The search covers 12 crystals of two elements, with a target cohesive energy of 5.69 eV/atom and a tolerance of 0.09 eV/atom. Calculations are made with AFQMC in the unnamed code with VASP 6.6.1, one candidate at a time. The crystal structures were relaxed with r2SCAN+D3(BJ) before these calculations. For each candidate, the known mean atomic mass is given in the following table.

```
candidate          mean atomic mass (u)
GeO2 (CdI2 type)                  34.88
SiO2 (CdI2 type)                  20.03
GeS2 (P4_2/nmc)                   45.58
SiS2 (P4_2/nmc)                   30.74
CO2 (rutile)                      14.67
CS2 (rutile)                      25.38
SO2 (Aea2)                        21.35
SiS2 (CdI2 type)                  30.74
InS (R3m)                         73.44
SiSe2 (CdI2 type)                 62.01
InSe (R3m)                        96.90
SiS2 (Ibam)                       30.74
```

The choice is guided by a trend seen in earlier results for crystals of two elements: as the mean atomic mass rises, the cohesive energy mostly falls.

The first candidate is SiS2 (Ibam), with a cohesive energy of 4.37 eV/atom.

This is too low, so a crystal with a lower mean atomic mass is taken next: CO2, with 14.67 u. It gives 5.70 eV/atom.

This matches 5.69 eV/atom within the tolerance, so the search is concluded with this crystal.